The density across crystals of four elements: locating a target value

For 8 crystals of four elements, the density is computed candidate by candidate with LDA in GPAW until one reaches 5.51 g/cm³ within 0.20 g/cm³. Known values of mean atomic mass for all candidates are as follows.

\begin{tabular}{lr}
\hline
candidate & mean atomic mass (u) \\
\hline
GeBiSbS4 (I-4m2) & 75.9 \\
AlGaIn2N4 (P-42m) & 47.8 \\
Ba2TaRuO6 (P4/mmm) & 65.3 \\
YGaSbP (Pmm2) & 77.8 \\
CuCSN (P6\_3mc) & 30.4 \\
Na2LiY3S6 (C2/m) & 42.7 \\
Bi2Sb2Te5S (P1) & 133.2 \\
Al4TeSeS2 (P3m1) & 47.3 \\
\hline
\end{tabular}

Candidates are ordered using a trend found earlier for crystals of four elements, in which a higher mean atomic mass mostly goes with a higher density.

Initial candidate: Na2LiY3S6, with 3.45 g/cm³. The last value lies below the target. Moving to a higher mean atomic mass, GeBiSbS4 (75.9 u) is calculated, and 5.55 g/cm³ is obtained. This is the crystal that was sought, and the search ends.